From a pool of 14 crystals of space group C2/m, one candidate at a time is calculated with PBE in VASP 6.6.1, with the goal of finding an effective electron mass of 0.285 mₑ to within 0.060 mₑ.

The table below gives the band gap of each candidate, taken from previous calculations.

| candidate | band gap (eV) |
|---|---|
| Ba2SnPbO6 | 0.34 |
| Sc2Si2O7 | 4.29 |
| LiHf2BiO6 | 3.25 |
| YScIn2N4 | 1.69 |
| Sb4Te3S3 | 0.33 |
| NaScSn2O6 | 1.91 |
| LiPbIO | 2.44 |
| Li2Al3AuO6 | 2.36 |
| MgHfO3 | 3.79 |
| Ca2SnPbO6 | 0.91 |
| HgPtSe2 | 1.07 |
| LaMg2NbO6 | 2.98 |
| Hf2SiGeO8 | 1.52 |
| NaSn2BiO6 | 1.89 |

For crystals of space group C2/m, earlier data suggest that the effective electron mass is mostly larger where the band gap is larger, which is used to direct the search.

The first candidate, LiPbIO, gives an effective electron mass of 0.500 mₑ. Since the result lies above the target, the next candidate should have a smaller band gap. The choice is NaScSn2O6 (1.91 eV), giving 0.376 mₑ. The last two results, joined by a straight line, point to a band gap of about 1.52 eV. Among the candidates left, Hf2SiGeO8 is nearest, with 1.52 eV, and gives 0.384 mₑ. With Hf2SiGeO8, the result diverges from the target despite the rule of thumb, suggesting that factors other than the band gap also play a role. The search goes on. With the value too high, a smaller band gap is sought, and HgPtSe2 (1.07 eV) is selected. It returns 0.249 mₑ. This crystal thus satisfies the target, and the search ends after four runs in total.